PET-MAD-S 1.6 calculations in UPET are used to find the biaxial strain in the (001) plane that gives ZrCuSi2 (P4/nmm) a maximum zone-centre phonon frequency without LO shift of 378.7 cm⁻¹. A result within 1.0 cm⁻¹ counts as a match. The settings that can be computed are -3, -2, -1 and 0 %.

First run: 372.2 cm⁻¹ at −1 %. Too low. A single run cannot show the direction, so −2 % is tried next. It gives 379.3 cm⁻¹. The result meets the target within the tolerance. No further runs are needed.